Calculations with r2SCAN in the unnamed code serve to locate the biaxial strain in the (0001) plane at which MgZnO2 (R3m) reaches a mean nearest-neighbour distance of 1.9794 Å, within 0.0010 Å. The available settings were limited to -1.2, 0, +1.2 and +2.4 %.

With the setting at 0 %, the first result is 1.9669 Å. It is known that stretching a crystal usually moves its atoms apart. With the current value too low, this points to +2.4 %, and the result there is 1.9790 Å. That result lies close enough to 1.9794 Å, so no further run is needed.